The question here is which strain along [0001] under uniaxial stress gives AlGa2InO6 (R3) a density of 6.155 g/cm³, within 0.010 g/cm³, and we settled it with MACE-MPA-0 calculations in MACE. The available runs are restricted to -3, -1.5, 0, +1.5 and +3 %, and intermediate settings were not computed.

A first calculation at 0 % yields 6.054 g/cm³.

Given that stretching a crystal usually lowers its density, a value that is too low points toward -1.5 %, and the run there gave 6.106 g/cm³.

The last two runs, joined by a straight line, suggest roughly -2.9 %, and the nearest setting we could use, -3 %, yields 6.157 g/cm³.

The target, 6.155 g/cm³, is thus reached within the tolerance after three runs, and the search ends.